From 10 crystals of two elements, a crystal with a shear modulus of 71.4 GPa, within 4.0 GPa, was sought. Each candidate was calculated individually with PET-OMAD-S in UPET 0.3.1. For each candidate, the mean nearest-neighbour distance was already available from earlier calculations and is listed here.

```
candidate,structure,mean nearest-neighbour distance (Å)
MnFe,P4/mmm,2.4215
ZrS2,Fd-3m,2.5484
BaS,rock salt,3.1728
CuIr3,Cu3Au type,2.6771
HfO2,P4_2/nmc,2.0512
Ti2C,Fd-3m,2.0881
Cd7Pd,Pmm2,2.9144
Ag3Pt,P6_3/mmc,2.8167
Si5C,P3m1,2.1224
Si15C,Amm2,2.2409
```

Earlier results for crystals of two elements had shown a tendency for those with a larger mean nearest-neighbour distance to have a lower shear modulus, and the search made use of this.

For Si5C, the first crystal calculated, the result was 58.1 GPa. The next candidate, HfO2, was chosen for its smaller mean nearest-neighbour distance of 2.0512 Å, because the previous value was too low. It gave 72.8 GPa. With this result, the crystal that was looked for had been found.